### Screening crystals that contain indium by formation energy

The search covers 8 crystals that contain indium and seeks a formation energy of -0.317 eV/atom, within 0.070 eV/atom. Each step is one MACE-MPA-0+D3(BJ) calculation in MACE.

Earlier calculations give the mean nearest-neighbour distance of each candidate:

| candidate | structure | mean nearest-neighbour distance (Å) |
|---|---|---|
| Mg2Zn4GaIn3O12 | Pm | 2.00 |
| GaInSbAs | Cm | 2.59 |
| Zn3AlInO6 | R3m | 1.99 |
| In2SbAs | R3m | 2.70 |
| AlInCu2O4 | P2/m | 1.90 |
| GaInSb2 | R3m | 2.70 |
| Y2GaInO6 | P-6m2 | 2.07 |
| GaInSe2 | R3m | 2.57 |

The choice uses a trend from earlier results for crystals that contain indium: where the mean nearest-neighbour distance is larger, the formation energy is mostly higher.

First candidate: GaInSb2, with -0.062 eV/atom. To lower the result, the next crystal has a smaller mean nearest-neighbour distance: GaInSbAs, 2.59 Å, giving -0.126 eV/atom. Since the value is too high, the next candidate has a smaller mean nearest-neighbour distance: GaInSe2, with 2.57 Å. Result: -0.535 eV/atom. After three runs, the search ends without a match. The results so far and the rule that guided the search put the wanted mean nearest-neighbour distance between 2.57 Å and 2.59 Å, but no untried candidate falls in that range. The closest result was that of GaInSbAs, at -0.126 eV/atom.